### Biaxial strain in the (001) plane as a means of setting the band gap of VTl3Se4 (I-43m)

We seek the biaxial strain in the (001) plane at which the band gap of VTl3Se4 (I-43m) equals 1.35 eV to within 0.02 eV. The calculations use LDA as implemented in CP2K 2026.2. Runs are limited to -4.5, -3, -1.5 and 0 %, and no intermediate settings are available.

A first calculation is made at 0 % and gives 1.45 eV. A value that is too high at the outermost setting leaves only one direction for the search. The next run therefore used -3 %, and the value obtained was 1.24 eV. From the last two runs, a linear estimate puts the target at roughly -1.4 %. The run at -1.5 %, the nearest available setting, gives 1.35 eV. The deviation from the target is now within the tolerance. In all, three runs were made.